Using SevenNet-0 in SevenNet, we searched among 14 gallium vacancies for one whose defect formation energy is 1.24 eV, allowing a deviation of 0.30 eV, and calculated the candidates one by one. For each of the candidates, the outward shift of the neighbours is available from previous calculations, as shown below.

| candidate | crystal structure | defect | mean outward shift of neighbours (Å) |
|---|---|---|---|
| MgZnGa4O8 | F-43m | Ga vacancy, cell of 27 atoms | 0.210 |
| AlGaCu2S4 | P-3m1 | Ga vacancy, cell of 31 atoms | 0.021 |
| AlGaIn2O6 | R3 | Ga vacancy, cell of 39 atoms | 0.228 |
| Ga3AlAs4 | Amm2 | Ga vacancy (site 1 of 2), cell of 31 atoms | -0.271 |
| Ga2Te5 | I4/m | Ga vacancy, cell of 27 atoms | 0.176 |
| GaAl3N4 | Cm | Ga vacancy, −2.25% biaxial strain in the (001) plane, cell of 31 atoms | 0.382 |
| VGaC2 | R3m | Ga vacancy, cell of 27 atoms | 0.015 |
| Ga3InO6 | R3 | Ga vacancy (site 2 of 3), cell of 39 atoms | 0.177 |
| Ga2SbAs | R3m | Ga vacancy (next to 3 As and 1 Sb), cell of 27 atoms | -0.182 |
| ScGaN2 | P-4m2 | Ga vacancy, cell of 31 atoms | 0.386 |
| Al2GaAs3 | Cc | Ga vacancy, cell of 35 atoms | -0.257 |
| AlGa2PN2 | P3m1 | Ga vacancy (site 2 of 4), cell of 35 atoms | 0.193 |
| AlGa5As6 | P3m1 | Ga vacancy (site 2 of 5), cell of 35 atoms | -0.277 |
| Ga5SbAs4 | R3m | Ga vacancy (site 3 of 5), cell of 29 atoms | -0.333 |

For gallium vacancies, previous results indicate that the defect formation energy tends to be higher where the outward shift of the neighbours is larger, and the choice of the next candidate followed this trend.

Our starting point was the Ga vacancy in Ga3InO6, for which the calculation gave 8.32 eV. This is too high, so we turned next to a crystal with a smaller outward shift of the neighbours, namely the Ga vacancy in Ga5SbAs4, whose outward shift of the neighbours is -0.333 Å. It gave 0.91 eV. The last two results, joined by a straight line, suggest an outward shift of the neighbours of about -0.310 Å. The nearest remaining candidate is the Ga vacancy in AlGa5As6 (-0.277 Å), for which we found 2.18 eV. After three runs, the search closes without finding the crystal it was looking for. The rule behind the search, applied to the results so far, calls for an outward shift of the neighbours between -0.333 Å and -0.277 Å, but no candidate that remains untried lies within those bounds. Of the crystals computed, the Ga vacancy in Ga5SbAs4 came closest, with 0.91 eV.